## SrSn2PbO6 (P-6m2): finding the pressure that gives the wanted lattice parameter a

The task: find the pressure at which SrSn2PbO6 (P-6m2) has a lattice parameter a of 5.500 Å, within 0.007 Å. We use PBEsol in VASP for each run. The calculations can be done at 0, 1.5, 3 and 6 GPa. No other settings are available.

The first run, at 0 GPa, gives 5.642 Å. With the value too high, we look to what we know: pressure usually shortens the lattice parameters. This points to 1.5 GPa, which gives 5.602 Å. Draw a straight line through the last two results. It hits the target near 5.3 GPa. We run at 6 GPa, the closest setting we have, and get 5.503 Å. That falls within the tolerance. We are done after three runs.

For reference, the table collects every run described so far. They appear in the order they were made.

| pressure (GPa) | a (Å) |
|---|---|
| 0 | 5.642 |
| 1.5 | 5.602 |
| 6 | 5.503 |